### The biaxial strain in the (010) plane required for a target density of AlNi (C2/m)

The density of AlNi (C2/m) should reach 5.77 g/cm³, within 0.01 g/cm³. The biaxial strain in the (010) plane needed for this is found from r2SCAN calculations in VASP. Calculations are available only at the following settings: -2, -1, 0, +1 and +2 %.

The first run, at 0 %, gives 5.84 g/cm³. The value so far is too high. Since stretching a crystal usually lowers its density, the next run uses +1 %, which gives 5.77 g/cm³. This is within the tolerance, which ends the search after two runs.